We determine the biaxial strain in the (001) plane for which the band gap of Ag2PbO2 (C2/c) comes to 2.690 eV, within 0.010 eV, by a sequence of calculations with GLLB-SC in GPAW. The structures used here are those obtained earlier by relaxation with r2SCAN. At settings other than -4.5, -3, -1.5 and 0 %, no runs could be done.

A first run is made at 0 %. It gives 2.937 eV. Since the search began at an end of the range and the result there is too high, only one side of the range is left to examine. The calculation at -3 % gives 2.775 eV. A straight line fitted through the two latest points meets the target near -4.6 %. The closest setting available, -4.5 %, yields 2.686 eV. With this value the tolerance is met, and the search is complete.